## Finding the thickness of a film with (100) faces that gives NbWSi4 (C2/m) a chosen density of states near the Fermi level

The question is at which thickness of a film with (100) faces the density of states near the Fermi level of NbWSi4 (C2/m) reaches 0.876 states/eV per atom, within 0.020 states/eV per atom. Calculations with LDA in SIESTA 5.4.2 answer it. The geometry of each crystal was relaxed beforehand, using PBEsol. Values can be obtained at 4, 8, 12 and 16 Å, but not in between.

Starting at 16 Å, the value is 0.438 states/eV per atom. Too low a result at the end of the range leaves only one direction open. The first run gave such a result. The next run therefore uses 12 Å. It yields 0.531 states/eV per atom. The result moved the right way, not far enough. The search goes on to 8 Å, which gives 0.577 states/eV per atom. The value moved toward the target but did not reach it. So the next run is at 4 Å, further along. It gives 0.873 states/eV per atom. This meets the target of 0.876 states/eV per atom within the tolerance. The search is complete.

All runs described above are collected in the following table. They appear in the order of calculation.

```json
[
  {"thickness (Å)": 16, "DOS within 0.2 eV of the Fermi level (states/eV per atom)": 0.438},
  {"thickness (Å)": 12, "DOS within 0.2 eV of the Fermi level (states/eV per atom)": 0.531},
  {"thickness (Å)": 8, "DOS within 0.2 eV of the Fermi level (states/eV per atom)": 0.577},
  {"thickness (Å)": 4, "DOS within 0.2 eV of the Fermi level (states/eV per atom)": 0.873}
]
```